**Tuning the in-plane stress of MoSi2 (I4/mmm) by biaxial strain in the (001) plane**

This study addressed the biaxial strain in the (001) plane required for an in-plane stress of -6.567 GPa in MoSi2 (I4/mmm), within 1.000 GPa. The in-plane stress was calculated with r2SCAN using the unnamed code. Only the settings -2.4, -1.2, +1.2 and +2.4 % were available for the calculations.

We started at -2.4 % and obtained -13.105 GPa. The result was too low, so the next setting was taken on the side indicated by the relation that more stretching needs more tensile stress. +1.2 % was then calculated, giving 5.687 GPa. A linear estimate based on the last two runs gave about -1.1 %, and the next calculation was made at the nearest setting, -1.2 %. It gave -6.260 GPa. With this value within the tolerance, the search ended.